### The pressure that gives HfTiO4 (P2_1/m) a chosen minimum direct gap

For HfTiO4 (P2_1/m), the aim is to locate the pressure at which the minimum direct gap equals 2.96 eV within 0.01 eV. The runs below were done with PBE in CP2K. For this question the available runs cover 0, 1.5, 3 and 6 GPa only.

At 1.5 GPa, the starting point, the calculation yields 2.88 eV. The value is too low so far, and with a single data point the direction is not yet known. The second run, at 0 GPa, comes out at 2.85 eV.

A straight line through the last two runs reaches the target at about 5.5 GPa. The nearest available setting is 6 GPa, which gives 2.95 eV. This result lies within the tolerance, and the search ends.